# Looking through films with (100) faces for a set value of ionisation energy

Which of these 14 films with (100) faces comes to an ionisation energy of 5.93 eV within 0.20 eV? Candidates are taken one at a time, with HSE06@PBE calculations in GPAW. These runs used structures relaxed previously with PBEsol. From earlier work, the band gap of each candidate is as follows.

```
candidate       crystal structure                    film  band gap (eV)
Pb5TeSe4(100)                C2/m                  18.9 Å          0.927
AlGa2AsP2(100)              I-4m2                   3.9 Å          2.494
Al4GaAs5(100)                Imm2                   6.0 Å          0.824
YNbO4(100)                   P2_1                  15.3 Å          4.527
SiO2(100)                       –  10 Å, O at the surface          6.575
AlGaS3(100)                  C2/m                   7.6 Å          1.802
LiBiTeSe(100)              Pmn2_1                   4.5 Å          1.802
Cd2PbS3(100)                 Imm2                   4.2 Å          3.388
Te8Se(100)                     C2                  11.1 Å          0.990
Ag2Se(100)                   Cmcm                   4.6 Å          2.752
Al2O3(100)                   C2/m                   5.7 Å          6.108
GeO2(100)                  rutile                   6.6 Å          4.025
CsSrBr3(100)                 Pnma                   8.4 Å          5.362
HfSiO4(100)                Pmn2_1                   8.9 Å          4.909
```

As a guide: in earlier results for films with (100) faces, a larger band gap usually came with a higher ionisation energy. We begin with Ag2Se(100). Its ionisation energy is calculated as 6.24 eV. Too high. Moving to a smaller band gap, we try AlGa2AsP2(100) (2.494 eV), which gives 5.89 eV. AlGa2AsP2(100) meets the target with 5.89 eV, after two runs in all.